# A wanted minimum optical phonon frequency among crystals of space group C2

Here, 13 crystals of space group C2 are candidates. One of them should have a minimum optical phonon frequency of 99.71 cm⁻¹, within 4.00 cm⁻¹. The candidates are calculated one by one with MACE-MPA-0, using MACE.

Earlier work provides bulk modulus for each candidate, as listed in the following table.

| candidate | bulk modulus (GPa) |
|---|---|
| MgZn4CdTe6 | 42 |
| Li3Cu5O4 | 81 |
| ScAlSi2O7 | 167 |
| Ta3Si4Ge2 | 223 |
| GaB6As | 114 |
| Ti2Ta3NbC6 | 328 |
| Ta2NbSi3Ge3 | 211 |
| KInP2O7 | 26 |
| CoPd5C2 | 140 |
| K6TaNbSe16 | 15 |
| Si3SeO8 | 24 |
| ScInSi2O7 | 150 |
| ScGaSi2O7 | 152 |

For crystals of space group C2, earlier results indicate that bulk modulus and minimum optical phonon frequency mostly rise together. The candidates are chosen with this in mind. For Si3SeO8, taken first, a minimum optical phonon frequency of 30.70 cm⁻¹ is found. This is too low. So a crystal with a higher bulk modulus is taken next: ScGaSi2O7, with 152 GPa. It gives 141.96 cm⁻¹. From a straight line through the last two results, about 103 GPa is expected for the bulk modulus. GaB6As is nearest among those left, with 114 GPa. It gives 38.36 cm⁻¹. The last two results are joined by a straight line. It meets the target near a bulk modulus of 137 GPa. So CoPd5C2 is taken, at 140 GPa, and gives 55.31 cm⁻¹. Too low a value is found. Next comes ScInSi2O7, whose bulk modulus is higher, at 150 GPa. The result is 124.17 cm⁻¹. The search ends without a match. From the results so far and the search rule, the wanted crystal should have a bulk modulus between 140 GPa and 150 GPa. No untried candidate falls in this range. The closest result was obtained for ScInSi2O7, at 124.17 cm⁻¹.